The question here is what pressure brings the lattice parameter c of ReMoTe4 (P-6m2) to 13.216 Å, within 0.030 Å. Runs with rev-vdW-DF2 in VASP are used to find it. The data set contains runs for 0, 2, 4 and 6 GPa, and for no other settings.

The search starts at 0 GPa, where the result is 13.707 Å. At this point the value is too high. The search continues on the side given by the fact that pressure usually shortens the lattice parameters, which leads to 4 GPa and a result of 13.288 Å. Moving further in the same direction, the run at 6 GPa gives 13.196 Å. This is within the tolerance, and the search ends after three runs. An interpolation between the runs puts the setting for exactly 13.216 Å at about 5.57 GPa.